At what share of Nb replaced by Ta does the formation energy of Nb2N (P-31m) reach −0.9170 eV/atom, within 0.0020 eV/atom? Calculations with PBE in VASP 6.6.1 answer this question. The settings open to calculation are 0, 33.3, 66.7, 83.3 and 100 %.

At 33.3 %, the calculation yields −0.9514 eV/atom. The value falls short of the target. To learn the direction, we try 66.7 %, which gives −0.9363 eV/atom. The value moved toward the target without reaching it. We therefore go on to 83.3 %, which yields −0.9270 eV/atom. The target is still ahead. The next setting, 100 %, gives −0.9166 eV/atom. The tolerance is satisfied. The search therefore ends.